## Screening germanium-doped crystals for a target maximum gap near the Fermi level

Among 12 germanium-doped crystals, the aim is a maximum gap near the Fermi level of 4.691 eV within 0.100 eV. Candidates are calculated one after another with PBE in Quantum ESPRESSO.

Listed below is the distance to the site's neighbours for each candidate, as found in earlier calculations.

| candidate | crystal structure | defect | mean distance to neighbours (Å) |
|---|---|---|---|
| Al5As4P | R3m | Ge-doped, cell of 40 atoms | 2.491 |
| ScBO3 | R-3c | Ge-doped, cell of 40 atoms | 1.814 |
| NbPO5 | P4/nmm | Ge-doped, cell of 28 atoms | 1.744 |
| Na2ScPCO7 | P2_1/m | Ge-doped, cell of 48 atoms | 1.767 |
| Li2NbMn3O8 | C2/m | Ge-doped, cell of 28 atoms | 1.968 |
| AlGa5N6 | R3 | Ge-doped, cell of 24 atoms | 1.939 |
| ScAlN2 | C2/m | Ge-doped, cell of 24 atoms | 2.165 |
| TiO2 | Fd-3m | Ge-doped, cell of 24 atoms | 1.755 |
| YScInN3 | Imm2 | Ge-doped, cell of 30 atoms | 2.381 |
| Na3BP2 | P2_1/c | Ge-doped, cell of 24 atoms | 1.952 |
| ZrHfSi2O8 | I-4m2 | Ge-doped, cell of 36 atoms | 1.746 |
| AlN | P6_3/mmc | Ge-doped, cell of 32 atoms | 2.073 |

In earlier results for germanium-doped crystals, those with a larger distance to the site's neighbours were mostly the ones with a smaller maximum gap near the Fermi level. This is used to pick the next candidate.

A first calculation, for Ge-doped YScInN3, yields a maximum gap near the Fermi level of 0.783 eV.

For Ge-doped ZrHfSi2O8, chosen for its smaller distance to the site's neighbours of 1.746 Å after a result that was too low, the calculation gives 4.653 eV.

That is close enough to 4.691 eV, so the search stops after two runs.